Calculations with UPET 0.3.1, using PET-OMAD-S, are performed candidate by candidate in order to find which of 14 crystals that contain tellurium has a longitudinal speed of sound of 3.564 km/s, within 0.030 km/s.

Each candidate's mean atomic mass is known from the outset and appears in the table that follows.

```json
[
  {"candidate": "Zn2Sn2TeSe3", "structure": "P4/mmm", "mean atomic mass (u)": 92},
  {"candidate": "Cd3Hg3Te2SeS3", "structure": "P31m", "mean atomic mass (u)": 114},
  {"candidate": "Ba3Zr2Te3S4", "structure": "I4mm", "mean atomic mass (u)": 92},
  {"candidate": "LiAl3Ag2Te6", "structure": "P31m", "mean atomic mass (u)": 89},
  {"candidate": "In3CuSb2Te2", "structure": "P-4m2", "mean atomic mass (u)": 113},
  {"candidate": "KLiHgTe2", "structure": "I-4m2", "mean atomic mass (u)": 100},
  {"candidate": "LiAlTe2", "structure": "I-42d", "mean atomic mass (u)": 72},
  {"candidate": "Cd4TeS3", "structure": "Cm", "mean atomic mass (u)": 84},
  {"candidate": "Cd6HgTe6Se", "structure": "Cm", "mean atomic mass (u)": 123},
  {"candidate": "Mg2TeSe", "structure": "I-42d", "mean atomic mass (u)": 64},
  {"candidate": "GaCu2BTe4", "structure": "I-4", "mean atomic mass (u)": 90},
  {"candidate": "Ge2Sn2TeSe3", "structure": "P4/mmm", "mean atomic mass (u)": 93},
  {"candidate": "KYTe2", "structure": "R-3m", "mean atomic mass (u)": 96},
  {"candidate": "MgAg2SnTe3S", "structure": "Cc", "mean atomic mass (u)": 97}
]
```

In earlier results for crystals that contain tellurium, the mean atomic masses and longitudinal speeds of sound have mostly moved in opposite directions, a higher mean atomic mass usually meaning a lower longitudinal speed of sound. The selection follows this pattern.

Starting with Cd4TeS3, one obtains a longitudinal speed of sound of 3.764 km/s. To lower the result, a candidate with a higher mean atomic mass is needed, and Zn2Sn2TeSe3 (92 u) is calculated next, giving 3.813 km/s. The result for Zn2Sn2TeSe3 has moved away from the target, contrary to the rule of thumb, so the mean atomic mass is evidently not all that matters. The search continues nonetheless. Being too high, the result points towards a higher mean atomic mass. The choice falls on KLiHgTe2 (100 u), which gives 2.303 km/s. On a linear estimate from the last two results, the target corresponds to a mean atomic mass of roughly 93 u. The closest remaining candidate is Ge2Sn2TeSe3, at 93 u, which yields 3.577 km/s. As the value lies within the tolerance of the target, this crystal is the one sought, found after four runs.